For TiSi3O8 (R-3m), find the biaxial strain in the (11-20) plane that gives a band gap of 4.343 eV, within 0.007 eV. Method PBEsol, program VASP. Only -2.25, -1.5, -0.75 and 0 % are available as settings.

First run at 0 %: 4.228 eV. With the first run at an end of the range and its value too low, only one direction is left. Running −0.75 % gives 4.292 eV. By a linear estimate the target lies at about −1.35 %. Next run at −1.5 %, the nearest setting: 4.340 eV. That meets the target of 4.343 eV within tolerance after three runs. Search complete.

Below is every run from this text, in run order.

| strain (%) | band gap (eV) |
|---|---|
| 0 | 4.228 |
| −0.75 | 4.292 |
| −1.5 | 4.340 |